Tuning ZrHfPb2O6 (P4mm) to a chosen density by varying the biaxial strain in the (110) plane

Our aim is a density of 8.913 g/cm³ for ZrHfPb2O6 (P4mm), within 0.020 g/cm³. The setting to vary is the biaxial strain in the (110) plane, and each run is an r2SCAN calculation in VASP. Runs can be done at -1.6, -0.8, 0, +0.8 and +1.6 %, but not at any setting in between or beyond.

Our starting point is 0 %, which gives 9.004 g/cm³. The value we have is too high, and we know that stretching a crystal usually lowers its density. That points us to +1.6 %. This run gives 8.814 g/cm³. From a straight line through the two latest results, the target should be reached at about +0.77 %. Running at +0.8 %, the nearest option, gives 8.908 g/cm³. That is close enough to the target of 8.913 g/cm³, so the search ends after three runs.